Selection by elastic constant C33 from crystals that contain zirconium

This entry searches 9 crystals that contain zirconium for an elastic constant C33 of 290 GPa within 20 GPa, calculating one candidate at a time by PET-MAD-S 1.6 in UPET 0.3.1. Earlier calculations give the following values of formation energy for the candidates.

```
candidate          formation energy (eV/atom)
Zr2Zn (I4/mmm)                          -0.22
ZrAg5 (P4/mmm)                          -0.01
Zr5Bi4 (P6_3/mcm)                       -0.42
Zr3Ge3N8 (R3)                           -0.80
CsZrCuN2 (P-4m2)                        -0.71
Zr3W3Sb2 (R32)                          -0.03
Zr2HfNbN4 (P-6m2)                       -1.81
ZrNb4C2N3 (R-3m)                        -1.05
ZrHf4N5 (I4/mmm)                        -1.92
```

I choose candidates with the help of earlier results for crystals that contain zirconium: in these, the formation energy and the elastic constant C33 mostly move in opposite directions, so a higher formation energy points to a lower elastic constant C33.

The first candidate is Zr5Bi4, and its elastic constant C33 comes out as 160 GPa. Since the result lies below the target, I choose a candidate with a lower formation energy. It is Zr3Ge3N8 (-0.80 eV/atom), and the result is 281 GPa. The search is complete after two runs, since this is the crystal sought.